We seek, among 15 crystals that contain germanium, a crystal with a minimum direct gap of 3.4 eV. A deviation of 0.1 eV is accepted. Each candidate is calculated separately with LDA, using CP2K. The volume per atom of each candidate is known from earlier calculations. The values are listed below.

| candidate | structure | volume per atom (Å³) |
|---|---|---|
| GeBi2Sb2Te7 | P3m1 | 31.03 |
| Si3Ge2 | R-3m | 20.39 |
| Si5Ge11 | P3m1 | 21.01 |
| SiGe5 | P2_1 | 19.40 |
| Si9Ge | I-4 | 19.76 |
| Al4GeO8 | C2/m | 9.64 |
| Si3GeC4 | P3m1 | 10.41 |
| Si7Ge | Amm2 | 19.81 |
| SiGe | Pmma | 20.60 |
| Ga4GeO8 | C2/m | 10.72 |
| Si11Ge | Cm | 19.72 |
| ZrTiGe2O6 | P4/mmm | 12.26 |
| Si11Ge | P-4m2 | 19.73 |
| Si2GeC | I-42d | 14.43 |
| SiGe15 | P3m1 | 21.65 |

We draw on earlier results for crystals that contain germanium. In these, a larger volume per atom usually comes with a smaller minimum direct gap. The search is guided accordingly.

1. The search starts with SiGe5, which gives 0.7 eV.
2. The result lies below the target. We therefore turn to a crystal with a smaller volume per atom: Al4GeO8, at 9.64 Å³. Its value is 4.2 eV.
3. The last two results define a straight line. It reaches the target at a volume per atom of about 11.87 Å³. Among those left, ZrTiGe2O6 is closest, at 12.26 Å³, and gives 1.4 eV.
4. A straight line through the two latest results suggests a volume per atom of about 10.39 Å³. Since Si3GeC4 lies nearest, at 10.41 Å³, it is calculated next. The value is 3.4 eV.

With this result the target is met. The search ends here.